A search was undertaken among 11 crystals with the fcc structure for a Debye temperature of 106.92 K, within 20.00 K. Candidates are treated individually, with LDA in GPAW.

The table below records the volume per atom of the candidates, taken from earlier calculations.

```
candidate  volume per atom (Å³)
Sc                        22.33
Re                        14.30
Pd                        14.15
Ni                        10.02
Ru                        13.07
Mn                        10.10
Ir                        13.77
Fe                         9.66
Pb                        28.83
Cu                        10.97
Au                        16.87
```

The choice among the candidates draws on earlier results for crystals with the fcc structure, in which those with a larger volume per atom mostly have a lower Debye temperature. The first candidate is Ir, whose Debye temperature comes out as 455.22 K. The last result is too high, so a crystal with a larger volume per atom was taken next: Sc, with a volume per atom of 22.33 Å³. It gave 336.75 K. Since the value exceeds the target, the next candidate was chosen with a larger volume per atom. This is Pb, at 28.83 Å³, and the result was 113.90 K. The result matches the target of 106.92 K, so this is the crystal that was looked for.